## Searching crystals of space group Imm2 for a given Young's modulus

Let's find a crystal among 9 crystals of space group Imm2 whose Young's modulus is 125.8 GPa, within 5.0 GPa. We run UPET with PET-OMat-S on one candidate at a time.

Earlier calculations give us the mean nearest-neighbour distance of every candidate, as listed here:

| candidate | mean nearest-neighbour distance (Å) |
|---|---|
| Hg3Te2Se | 2.7765 |
| GaIn4Bi2P3 | 2.6593 |
| AlCo2Cu2 | 2.4933 |
| SiGe9 | 2.4677 |
| ZnCd2Hg2Te5 | 2.8204 |
| NbVO4 | 1.9119 |
| TiW3N2 | 2.1166 |
| AlGa2SbAs2 | 2.5360 |
| Hg5TeSe3S | 2.7070 |

Earlier results give a useful rule for crystals of space group Imm2: where the mean nearest-neighbour distance is larger, the Young's modulus is mostly lower. We let this guide the choice.

The first candidate is AlGa2SbAs2, which gives 83.5 GPa. With the value below the target, SiGe9 is tried next for its smaller mean nearest-neighbour distance of 2.4677 Å. The result is 106.0 GPa. As the result falls short of the target, TiW3N2, with a smaller mean nearest-neighbour distance of 2.1166 Å, is calculated next and gives 291.8 GPa. Here is where the search stops. The rule that guided us, together with everything computed so far, puts the mean nearest-neighbour distance we need somewhere between 2.1166 Å and 2.4677 Å, and none of the remaining candidates lies in that range. The nearest result came from SiGe9, with 106.0 GPa, compared with the target of 125.8 GPa.